Which strain along [001] under uniaxial stress gives LaP (rock salt) the right volume per atom

So, for LaP (rock salt): which strain along [001] under uniaxial stress brings its volume per atom to 27.692 Å³, to within 0.030 Å³? We'll work it out with r2SCAN, using the unnamed plane-wave code. We can only run it at -1.5, -0.75, 0, +0.75 and +1.5 %, so those are the settings to pick from.

Starting at 0 %, we get 27.977 Å³. The value so far is too high, and we know that stretching a crystal usually gives it more volume. That points us to -0.75 %, which gives 27.831 Å³. The linear estimate from the last two runs puts the target at about -1.46 %. At -1.5 %, the nearest option, we get 27.685 Å³. So we're within the tolerance, and that ends the search.